This search concerns ZrH2 (I4/mmm): which pressure gives a mean nearest-neighbour distance of 2.056 Å, within 0.003 Å? Each run is a PW91 calculation in ABINIT. Only the settings 0, 4, 8 and 12 GPa are available, so the search is limited to these values.

First setting: 0 GPa. Result: 2.086 Å. The current value is too high. From physics, pressure usually brings the atoms closer together. That points us to 8 GPa, and the run gives 2.050 Å.

Between 0 GPa and 8 GPa the value crosses the target, so we place the next run at 4 GPa. The result is 2.067 Å. The search stops here. The results for 4 GPa and 8 GPa, adjacent settings, enclose the target of 2.056 Å, but neither is close enough. We record 8 GPa, with 2.050 Å, as the closest, and estimate by linear interpolation that the target would be reached at about 6.6 GPa.